We seek the biaxial strain in its plane at which W3TeS5 (single layer) has a mean nearest-neighbour distance of 2.4431 Å. A deviation of 0.0006 Å is accepted. The mean nearest-neighbour distance is calculated with GFN1-xTB, using tblite. Only the settings -0.75, 0, +0.75 and +1.5 % can be computed. Values between them are not available.

The first setting is 0 %. It gives 2.4469 Å.

So far the result is too high. It is known that stretching a crystal usually moves its atoms apart. The search therefore moves to -0.75 %. The value there is 2.4432 Å. The target of 2.4431 Å is thus met. The search required two runs.